Selection of crystals that contain vanadium by formation energy

Calculations with PBEsol in Quantum ESPRESSO 7.5 are used to search 10 crystals that contain vanadium for a formation energy of -2.533 eV/atom, within 0.090 eV/atom. One candidate is calculated at a time.

Each candidate is listed below together with its known mean atomic mass.

| candidate | structure | mean atomic mass (u) |
|---|---|---|
| TiV3O6 | R3 | 29.7 |
| NaV4SbO12 | P-1 | 30.0 |
| VAlAsN | P3m1 | 41.7 |
| Hf2NbVO8 | Cmm2 | 52.4 |
| V3Ni8Mo | C2/m | 59.9 |
| TiVMnNi | P4mm | 53.1 |
| HfV2MoO8 | C222 | 42.0 |
| Ta2VB6 | R-3m | 53.1 |
| Ti2VCN2 | Imm2 | 31.1 |
| TiVMo2Si4 | Pmm2 | 50.4 |

Among crystals that contain vanadium, a higher mean atomic mass has in earlier results mostly gone with a higher formation energy. The choice of candidates is guided accordingly.

1. Starting with V3Ni8Mo, the calculation yields a formation energy of -0.222 eV/atom.
2. Since the result exceeds the target, the next candidate should have a lower mean atomic mass. This is VAlAsN (41.7 u), which gives -0.312 eV/atom.
3. To lower the result, the next crystal has a lower mean atomic mass: TiV3O6, at 29.7 u. Its calculation gives -2.558 eV/atom.

This is the crystal that was sought, and the search ends.